The question was at which shear strain between [100] and [001] the mean nearest-neighbour distance of Ga4P3N (P-4m2) comes to 2.242 Å, within 0.001 Å. We answered it with revPBE+D3(BJ) calculations in GPAW. The calculations are limited to 0, +2.25, +4.5 and +6.75 %.

The starting point was +6.75 %, which gave 2.227 Å. Starting at the limit of the range, the first run gave too low a value. The remaining settings all lie on one side of it. Of these, +4.5 % comes next. Its run gives 2.232 Å. A straight line through the last two runs reaches the target at about 0.0 %. The nearest available setting is 0 %, which gave 2.242 Å. This lies within the tolerance of the target value. No further runs are needed.